Selecting from crystals of space group P3m1 by band gap

To find a band gap of 0.99 eV within 0.07 eV among 10 crystals of space group P3m1, candidates are calculated one at a time with SCAN in VASP 6.6.1. Previously calculated formation energies of the candidates are given in the table below.

```
candidate  formation energy (eV/atom)
GaInSbN                        0.0786
InNiAuSn                      -0.2737
TiVMoN3                       -1.1260
GaB2PN2                       -0.4713
HfSi4GeC6                     -0.1240
Mg2TeS                        -1.2643
GaAlP2                        -0.5954
TaNbGe                        -0.0135
In2Cu3Ag                       0.1977
MgCd2Se3                      -0.9405
```

Previous results for crystals of space group P3m1 link a higher formation energy mostly to a smaller band gap, and the choice is based on this.

First, GaAlP2 is calculated, giving 1.78 eV.

Too high. The next candidate has a higher formation energy: HfSi4GeC6, at -0.1240 eV/atom, gives 1.02 eV.

HfSi4GeC6 meets the target with 1.02 eV, after two runs.